Of 10 films that contain tantalum, the one whose density of states near the Fermi level equals 0.491 states/eV per atom to within 0.030 states/eV per atom is to be identified. Calculations are done singly, with PBE using GPAW. Earlier calculations provide the mean nearest-neighbour distance for every candidate, as given in the following table.

| candidate | crystal structure | film | mean nearest-neighbour distance (Å) |
|---|---|---|---|
| TaS(11-20) | WC type | 6.5 Å | 2.46 |
| TaW2Mo2(100) | – | 13 Å, Ta at the surface | 2.70 |
| Ta2Ni(101) | I4/mcm | 9.6 Å | 2.54 |
| TaCu(11-20) | R-3m | 7.0 Å | 2.62 |
| TaV(100) | Cmmm | 6.4 Å | 2.62 |
| ZrTa4C5(010) | Immm | 4.5 Å | 2.17 |
| HfTaNbC3(110) | I4mm | 4.5 Å | 2.18 |
| TaNb2C3(10-10) | P-3m1 | 8.2 Å | 2.09 |
| Ta3B2(100) | P4/mbm | 12.4 Å | 2.19 |
| Ta2Al3Ga3(100) | – | 8 Å, Ga at the surface | 2.72 |

Previous results for films that contain tantalum point to a common tendency, namely that a larger mean nearest-neighbour distance mostly accompanies a higher density of states near the Fermi level. This informs the choice. Starting with Ta2Al3Ga3(100), the result was 0.577 states/eV per atom. The value lies above the target. The next calculation was for TaW2Mo2(100), which has a smaller mean nearest-neighbour distance (2.70 Å), and the result was 0.727 states/eV per atom. For TaW2Mo2(100), the result moved in the wrong direction. This shows that the mean nearest-neighbour distance is not all that matters. The search continues with the remaining candidates. As the value is too high, the search moved to a smaller mean nearest-neighbour distance, choosing Ta2Ni(101) (2.54 Å). The calculation gave 1.100 states/eV per atom. The rule of thumb did not hold for Ta2Ni(101), whose result lies further from the target. The mean nearest-neighbour distance alone is not decisive, so the search proceeds. As the value is too high, the search moved to a smaller mean nearest-neighbour distance, choosing ZrTa4C5(010) (2.17 Å). The calculation gave 0.450 states/eV per atom. Drawing a straight line through the previous two results pointed to a mean nearest-neighbour distance of about 2.19 Å. Among those left, Ta3B2(100) (2.19 Å) was closest. Its result was 0.493 states/eV per atom. This identifies the crystal in question, and no further candidates were examined.